# Finding the biaxial strain in the (10-10) plane that gives AlInCu2O4 (P-3m1) the density we want

We want the biaxial strain in the (10-10) plane at which the density of AlInCu2O4 (P-3m1) reaches 5.95 g/cm³, within 0.01 g/cm³, and we find it with PET-OMAD-S+D3(BJ) calculations in UPET. The runs are limited to -2, -1, 0, +1 and +2 %, and nothing in between.

The first run, at 0 %, gives 6.01 g/cm³.

Right now we are too high. Here the physics helps: stretching a crystal usually lowers its density. That points us to +1 %, which gives 5.95 g/cm³. We now hit 5.95 g/cm³ within the tolerance, which finishes the search after two runs.